The search covers 10 crystals of space group Pmm2, looking for a mean nearest-neighbour distance of 2.123 Å give or take 0.020 Å. Each candidate is calculated in turn, with PBEsol in VASP.

The mean atomic mass of each candidate is already known and is listed below.

```
candidate   mean atomic mass (u)
Ga3InP4                    55.99
ZrTiSiGe                   59.95
CrFeAuPt                  124.97
Sr2TiSnO6                  43.78
Ba2LaNbO6                  60.25
Nb3MoN4                    53.84
Al5Ni2AgRu                 51.25
NaZr2BiO6                  51.04
ZnHgTeSe                  118.14
CrFeCoNi                   56.37
```

Earlier results for crystals of space group Pmm2 show that those with a higher mean atomic mass mostly have a larger mean nearest-neighbour distance. This guides the choice here, though the rule is drawn from crystals of space group Pmm2 only.

ZrTiSiGe is calculated first and gives 2.686 Å. Too high. The next candidate should have a lower mean atomic mass, so Sr2TiSnO6 (43.78 u) is tried. It gives 2.095 Å. Joining the last two points with a straight line gives a mean atomic mass near 44.55 u. NaZr2BiO6, with 51.04 u, is nearest among the rest and gives 2.108 Å. This is the crystal in question, and the search ends.